## AlNi (CsCl type): finding the share of Ni replaced by Co that gives the wanted basal-plane Drude plasma energy

For AlNi (CsCl type), which share of Ni replaced by Co gives a basal-plane Drude plasma energy of 5.098 eV? A result within 0.100 eV counts. We find out with PBE in VASP. Only a fixed set of settings can be run: 0, 33.3, 66.7 and 100 %.

First run: at 100 %, we get 4.013 eV. The first run sat at one end of the settings, and the value was too low. There is nowhere to go but the other way. So the next run uses 33.3 %, which gives 5.434 eV. Between 33.3 % and 100 % the value crosses the target. We run at 66.7 % in that range and get 5.085 eV. That is within the tolerance, so the search stops here. To hit exactly 5.098 eV, interpolation between the runs suggests about 65.5 %.